### Choosing among films with (111) faces that contain aluminium to match a set work function

Which of 12 films with (111) faces that contain aluminium has a work function of 3.99 eV, to within 0.04 eV? Calculations with PBE in VASP, one candidate at a time, answer this. Earlier calculations provide the mean nearest-neighbour distance for every candidate, shown here.

<table>
<tr><th>candidate</th><th>crystal structure</th><th>film</th><th>mean nearest-neighbour distance (Å)</th></tr>
<tr><td>Al3Sb2(111)</td><td>–</td><td>12 Å, Sb at the surface</td><td>2.8582</td></tr>
<tr><td>Al(111)</td><td>fcc</td><td>11.7 Å</td><td>2.8550</td></tr>
<tr><td>Lu2Al3Ga3(111)</td><td>–</td><td>10 Å, Al at the surface</td><td>2.9303</td></tr>
<tr><td>Zr3Al(111)</td><td>Cu3Au type</td><td>7.6 Å</td><td>3.0211</td></tr>
<tr><td>ScAlPt6(111)</td><td>–</td><td>9 Å, Al at the surface</td><td>2.7193</td></tr>
<tr><td>Ti2Al3(111)</td><td>–</td><td>12 Å, Ti at the surface</td><td>2.7897</td></tr>
<tr><td>AlGaAu(111)</td><td>–</td><td>7 Å, Al at the surface</td><td>2.6245</td></tr>
<tr><td>Al3Ag(111)</td><td>Cu3Au type</td><td>9.4 Å</td><td>2.8570</td></tr>
<tr><td>Al3Ni(111)</td><td>Cu3Au type</td><td>11.1 Å</td><td>2.6085</td></tr>
<tr><td>ZnAl3(111)</td><td>Cu3Au type</td><td>11.6 Å</td><td>2.8363</td></tr>
<tr><td>AlNi6Pt(111)</td><td>–</td><td>8 Å, Al at the surface</td><td>2.5200</td></tr>
<tr><td>Al2Pt3(111)</td><td>–</td><td>12 Å, Al at the surface</td><td>2.6496</td></tr>
</table>

In earlier work on films with (111) faces that contain aluminium, the work function has generally been smaller where the mean nearest-neighbour distance is larger, so we pick candidates with that in mind.

1. For Al3Ni(111), the first candidate, the calculated work function is 4.07 eV.
2. Since the value is too high, a crystal with a larger mean nearest-neighbour distance comes next. That is Al2Pt3(111), at 2.6496 Å, and it yields 4.62 eV.
3. For Al2Pt3(111), the result moves away from the target, which the rule of thumb did not lead us to expect. Other factors besides the mean nearest-neighbour distance must play a part, so the search goes on. Since the value is too high, a crystal with a larger mean nearest-neighbour distance comes next. That is Lu2Al3Ga3(111), at 2.9303 Å, and it yields 4.19 eV.
4. This is above the target, so we move to a crystal with a larger mean nearest-neighbour distance, namely Zr3Al(111) (3.0211 Å), which gives 4.01 eV.

This is the crystal in question, found after four runs.